The aim is to establish the biaxial strain in the (010) plane for which the density of Cd2Ag3BiO6 (C2/m) lies within 0.010 g/cm³ of 7.701 g/cm³. To this end, runs at several settings were made with HSE06 in the unnamed code. The available settings are restricted to -3, -2, -1 and 0 %, and no intermediate values can be computed.

At 0 %, the starting point, the result is 7.486 g/cm³. The value obtained so far is too low. Since stretching a crystal usually lowers its density, the next run is made at −2 %, which gives 7.636 g/cm³. A straight line through the last two runs reaches the target at about −2.9 %. The nearest available setting is −3 %, which gives 7.708 g/cm³. The result is thus close enough to the target, and the search is complete after three runs.